The question in this part is which of 14 films that contain copper has a work function of 4.740 eV, within 0.050 eV, where the work function is calculated for one candidate at a time with LDA in CP2K.

The mean nearest-neighbour distance of each candidate is already known from earlier calculations and is listed in the table below.

```
candidate        crystal structure                     film  mean nearest-neighbour distance (Å)
Cu3SO2(101)                      –    8 Å, S at the surface                                1.934
In3Cu2(001)                      –  11 Å, Cu at the surface                                2.665
YSc2Cu3(110)                     –   7 Å, Sc at the surface                                2.724
TiAl2Cu(100)                Pmn2_1                    8.2 Å                                2.547
Al3CoCu(11-20)                P3m1                    8.1 Å                                2.371
Cu2Sn3(0001)              P6_3/mmc                    6.3 Å                                2.623
Al2Ni3Cu(110)                    –  12 Å, Cu at the surface                                2.375
Al5Cu2(110)                      –  10 Å, Cu at the surface                                2.462
Cu2GeSe3(010)                 Imm2                   11.7 Å                                2.321
Al2NiCu(110)                P4/mmm                    6.2 Å                                2.430
Ni2Cu3(001)                   C2/m                    7.9 Å                                2.380
CuS2(001)                     Pa-3                   11.4 Å                                2.137
La2Al6CoCu(100)                  –   8 Å, Co at the surface                                2.527
AlNi3CuSn(001)                   –  13 Å, Al at the surface                                2.402
```

Previous results for films that contain copper reveal a tendency for a larger mean nearest-neighbour distance to accompany a smaller work function, and the candidates were chosen with this in mind.

1. I started with CuS2(001), and its work function comes out as 5.237 eV.
2. The value is above the target, so the search moves to a candidate with a larger mean nearest-neighbour distance. This is Al3CoCu(11-20), whose mean nearest-neighbour distance is 2.371 Å, and it gives 4.752 eV.

This meets the target: Al3CoCu(11-20) gives 4.752 eV, after two runs in total.